## Setting the mean nearest-neighbour distance of GaCuTe2 (I-42d) by strain along [100] under uniaxial stress

Objective: find the strain along [100] under uniaxial stress at which the mean nearest-neighbour distance of GaCuTe2 (I-42d) reaches 2.610 Å, within 0.001 Å. Method: PET-OMat-S calculations in UPET 0.3.1. The accessible settings are limited to -1.5, 0, +1.5 and +3 %.

The search starts at 0 %, which gives 2.614 Å.

The current value is too high. Since stretching a crystal usually moves its atoms apart, the next run uses -1.5 %. It gives 2.610 Å. The target of 2.610 Å is met within tolerance, and the search stops here.